This section records a search among 11 crystals that contain cadmium for one with a volume per atom of 30.529 Å³, with a tolerance of 0.800 Å³. Candidates are calculated one after another with SevenNet-l3i5 using SevenNet. For every candidate, the mean atomic mass is known in advance:

```
candidate	structure	mean atomic mass (u)
HgCdSe2	P3m1	118
CaZn4CdO6	Cm	43
MgZnCdSe3	P3m1	73
CdO	rock salt	64
Cd5Te4S	R3m	110
MgZn2CdTe4	Cm	97
Ga3InCd2O8	R-3m	48
TiCd2SnO6	R3	49
Cd5PbSe3S3	P3m1	92
MnCdFePb	P4mm	108
LiDy4Cd2Fe	R-3m	117
```

In earlier results for crystals that contain cadmium, a larger volume per atom was mostly found where the mean atomic mass was higher. This relation, limited to crystals that contain cadmium, is used to select candidates. Beginning with CdO, the result is 13.707 Å³. That falls short, so the next candidate is HgCdSe2, with a higher mean atomic mass of 118 u. The calculation gives 30.428 Å³. HgCdSe2 meets the target with 30.428 Å³.